The aim is to find the pressure that brings the minimum direct gap of Na3TaNb2O9 (P-3m1) to 2.003 eV, with a tolerance of 0.009 eV. Runs were done with PBE in GPAW 26.7.0. Runs can only be performed at the following settings: 0, 5, 10 and 15 GPa.

A first calculation was made at 10 GPa, giving 2.134 eV. Because the value lies above the target and the direction is unknown after one run, a run at 5 GPa followed. It gives 2.075 eV. From a straight line through the two most recent results, the target should be met near −1.1 GPa. The run was made at 0 GPa, the nearest possible setting, giving 2.009 eV. That lies within the tolerance, and no further runs were needed.

The table below lists every run mentioned above, in the sequence in which the runs were made.

```
pressure (GPa)  minimum direct gap (eV)
10                                2.134
5                                 2.075
0                                 2.009
```